Locating the biaxial strain in the (100) plane at which GaSbTeSe2 (C2/m) attains a required mean nearest-neighbour distance

At which biaxial strain in the (100) plane does the mean nearest-neighbour distance of GaSbTeSe2 (C2/m) come to 2.7082 Å within 0.0007 Å? This was determined from a series of r2SCAN+D3(BJ) calculations performed with VASP 6.6.1. Runs are available at 0, +1, +2 and +3 % and at no other settings.

Starting at 0 %, we obtain 2.6934 Å.
Given that stretching a crystal usually moves its atoms apart, and that the value found so far is too low, the search continues at +2 %. The result there is 2.7035 Å.
A straight line through the last two runs reaches the target at about +2.9 %. The nearest available setting is +3 %, which gives 2.7083 Å.
As this falls within the tolerance, the search stops, having taken three runs in total.

The table below lists all the calculations described above in the order in which they were carried out.

| strain (%) | mean nearest-neighbour distance (Å) |
|---|---|
| 0 | 2.6934 |
| 2 | 2.7035 |
| 3 | 2.7083 |